# Finding the biaxial strain in the (110) plane that sets the density of HfRu (CsCl type)

Worked exercise: using PBEsol in VASP, determine the biaxial strain in the (110) plane for which the density of HfRu (CsCl type) equals 14.112 g/cm³ to within 0.030 g/cm³. The settings at which a run can be made are -3, -2, -1 and 0 %, and none besides.

A first calculation at -2 % yields 14.450 g/cm³. It is known that stretching a crystal usually lowers its density. With the present result too high, that points us towards 0 %, and the calculation there gives 14.118 g/cm³. That result is close enough to the target of 14.112 g/cm³, and the search ends after two runs.